**Determination of the share of S replaced by Se at which PbS (rock salt) attains a prescribed lattice parameter a**

Calculations with SevenNet-0, performed with SevenNet, are used to establish at which share of S replaced by Se the lattice parameter a of PbS (rock salt) comes to 6.04 Å within 0.01 Å. The settings open to calculation are restricted to 0, 25, 50, 75 and 100 %.

The search is begun at 100 %, where 6.22 Å is obtained.
The first run was made at the outermost setting available, and the value it gave lies above the target. Only settings on one side therefore remain, and the next run is made at 50 %, which gives 6.11 Å.
If the last two runs are joined by a straight line, the target is reached at about 18 %. The nearest setting that can be used is 25 %, where the value is 6.06 Å.
The target has been approached but not reached, and the next run is accordingly made further on, at 0 %. The result is 6.01 Å.
Although the results for the neighbouring settings 0 % and 25 % lie on either side of the target of 6.04 Å, both fall outside the tolerance. The best available result is therefore that for 25 %, namely 6.06 Å. If the result is assumed to vary linearly between 0 % and 25 %, the target corresponds to about 15 %.